Among 12 crystals of space group P6_3/mmc, one with a bulk modulus of 55 GPa, within 1 GPa, was sought. The bulk modulus was calculated for one candidate at a time with VASP 6.6.1 at the PBE+D3(BJ) level.

From earlier calculations, the following values of volume per atom are available for the candidates.

```
candidate  volume per atom (Å³)
MoS2                       17.3
GaS                        21.5
InTe                       35.4
ZrSe2                      24.4
GaSe                       24.5
TiS2                       18.3
HfSe2                      24.2
GaTe                       29.9
CdSe                       27.3
NiTe2                      22.5
WSe2                       19.9
RuSe2                      19.6
```

In earlier results for crystals of space group P6_3/mmc, candidates with a larger volume per atom mostly showed a lower bulk modulus. The search is directed accordingly.

The first candidate was InTe, for which a bulk modulus of 23 GPa was obtained. A result below the target was obtained, so NiTe2 was selected, having a smaller volume per atom of 22.5 Å³. The calculation gave 49 GPa. A linear estimate from the last two results placed the target at a volume per atom of about 19.5 Å³. The nearest candidate left was RuSe2 (19.6 Å³), which gave 55 GPa. The target of 55 GPa is thus met within the tolerance, and the search is concluded after three runs.